**Using biaxial strain in the (001) plane to steer NiPdSiGe (P2_1/m) toward a chosen density**

This search concerns NiPdSiGe (P2_1/m): which biaxial strain in the (001) plane gives a density of 7.53 g/cm³, within 0.01 g/cm³? Each run is a PBE calculation in the unnamed plane-wave code. Only the settings 0, +1.5, +3 and +4.5 % are available, so the search is limited to these values.

At +4.5 %, the first result is 7.38 g/cm³. Our value is too low, and stretching a crystal usually lowers its density. The search therefore moves to +3 %, where we get 7.45 g/cm³. The linear estimate from the last two runs puts the target near +1.3 %. We run at +1.5 %, the closest setting available, and get 7.53 g/cm³. This is within the tolerance, so the search ends here.